At what pressure does the lattice parameter a of Ta2C (CdI2 type) reach 3.1079 Å, to within 0.0020 Å? This is answered with a series of PBE calculations in Quantum ESPRESSO. Only the settings 0, 3, 6 and 9 GPa are available for runs in this workflow.

Starting at 0 GPa gives a value of 3.1206 Å.

Because pressure usually shortens the lattice parameters and the current value is too high, the workflow selects 6 GPa as the next setting. It returns 3.0975 Å.

A straight line through the last two runs reaches the target at about 3.3 GPa. The nearest available setting is 3 GPa, which gives 3.1088 Å.

This lies within the tolerance, so the search ends.